**Tuning the minimum direct gap of Si3Ge2 (C2/m) by biaxial strain in the (001) plane**

This entry determines the biaxial strain in the (001) plane at which the minimum direct gap of Si3Ge2 (C2/m) reaches 0.80 eV, within 0.01 eV, using LDA calculations in VASP. The geometries used here come from an earlier relaxation with r2SCAN. Runs exist for -2, -1, 0, +1 and +2 % only.

The first run, at 0 %, gives 0.76 eV. Since one run cannot show the direction, a second is made at +2 % after this low value. It returns 0.70 eV. On a straight line through the previous two results the target falls at about -1.3 %. Running at -1 %, the nearest setting, gives 0.78 eV. A straight line through the last two runs reaches the target at about -1.8 %. The nearest available setting is -2 %, which gives 0.80 eV. With that, the result lies within the tolerance, and the search stops after four runs.